The aim here is to find the biaxial strain in the (11-20) plane that gives Al2Ga2SbAs3 (R3m) a density of 4.343 g/cm³, within 0.010 g/cm³. All runs use PET-OMat-S, in UPET 0.3.1. Runs are available only at 0, +1.5, +3 and +4.5 %.

At 0 %, the first run gives 4.441 g/cm³.

The result so far is too high. Since stretching a crystal usually lowers its density, the next setting is +1.5 %. It gives 4.345 g/cm³.

This lies close enough to the target of 4.343 g/cm³. The search stops after two runs.